Target: a change in volume per atom of 0.8 %, within 0.1 %. Candidates: 10 point defects in crystals that contain chlorine. Each is calculated in turn with PBE in the unnamed code.

Earlier calculations give the distance to the site's neighbours for every candidate. The table lists them.

```
candidate	crystal structure	defect	mean distance to neighbours (Å)
BaSrCa2N2Cl2	R3m	Te-doped, cell of 32 atoms	3.1308
CsKPtBr3Cl3	R3m	Na-doped, cell of 36 atoms	3.8202
Cd2AgCCl	P4mm	N-doped, cell of 40 atoms	2.3153
Hg3S2Cl2	I2_13	12.5% Se	2.7973
Cu3TeS3Cl	Cm	O-doped, +0.5% biaxial strain in the (11-20) plane, cell of 32 atoms	1.9147
Cs2Rb2BrCl3	Pmm2	16.7% Te, +0.8% biaxial strain in the (100) plane	3.9582
LiAgCl2	C2/m	Na-doped, cell of 32 atoms	2.8021
Cs2SnCl6	Fm-3m	In-doped, cell of 36 atoms	2.5484
Cs2PtCl6	Fm-3m	Te-doped, cell of 36 atoms	2.6350
Cs2Tl2Cl3F3	R3m	Pb-doped, cell of 30 atoms	2.6703
```

Earlier results cover point defects in crystals that contain chlorine. Within this group, the change in volume per atom is mostly larger when the distance to the site's neighbours is larger. This trend guides the next choice.

The first candidate is O-doped Cu3TeS3Cl. Its change in volume per atom comes out as −1.5 %. The last result is too low. A crystal with a larger distance to the site's neighbours is next. This is Te-doped BaSrCa2N2Cl2, with a distance to the site's neighbours of 3.1308 Å. It gives 2.4 %. The target should lie near a distance to the site's neighbours of 2.6319 Å, by a straight line through the last two results. Te-doped Cs2PtCl6 has 2.6350 Å, the nearest value left. The calculation gives 0.8 %. The tolerance is met. This crystal is the result of the search.